Progress report: biaxial strain in the (0001) plane and the in-plane stress of TaNbW2Se4S4 (P-6m2)

This part concerns TaNbW2Se4S4 (P-6m2). Using PBE+D3(BJ) calculations in GPAW, I search for the biaxial strain in the (0001) plane at which its in-plane stress is −2.088 GPa, give or take 0.400 GPa. For this question I am limited to the settings -1.6, -0.8, +0.8 and +1.6 %, and I cannot place runs between them.

I started at +1.6 %, which gives 3.717 GPa. The value so far was too high. Since more stretching needs more tensile stress, I moved to −0.8 %, on the side this points to, and obtained −2.034 GPa. This result lies within the tolerance, and I ended the search at this point.